This section searches 12 crystals that contain aluminium for one whose band gap is 1.2 eV, within 0.1 eV. Each candidate is calculated separately with G0W0@PBE in VASP. Before these calculations, the structures had been relaxed with r2SCAN. Known values of the mean atomic mass for all candidates are given in the table.

| candidate | structure | mean atomic mass (u) |
|---|---|---|
| GaAlAs2 | P3m1 | 61.6 |
| AlIn2AsP2 | P3m1 | 65.6 |
| Al4AsP3 | Amm2 | 34.5 |
| SrZrAl2O6 | P4/mmm | 32.9 |
| AlIn5As4P2 | Pmm2 | 80.2 |
| AlInAs2 | Cm | 72.9 |
| AlGaBN3 | P3m1 | 24.9 |
| Al3InP4 | P-4m2 | 40.0 |
| ZnAl2SnN4 | Pm | 36.8 |
| AlBN2 | P-4m2 | 16.5 |
| AlF3 | ReO3 type | 21.0 |
| ScAlO3 | R3m | 24.0 |

The choice was guided by a trend found in earlier results for crystals that contain aluminium: where the mean atomic mass is higher, the band gap is mostly smaller. The first calculation, for SrZrAl2O6, yields a band gap of 3.1 eV. This result is too high, so a crystal with a higher mean atomic mass is taken next: Al3InP4, with 40.0 u. It gives 2.2 eV. The value exceeds the target. The next candidate therefore has a higher mean atomic mass: GaAlAs2, at 61.6 u, which gives 1.5 eV. From the last two results, a linear estimate gives a mean atomic mass of roughly 70.9 u. The nearest remaining candidate, AlInAs2, has 72.9 u and gives 1.3 eV. This crystal is therefore the one sought.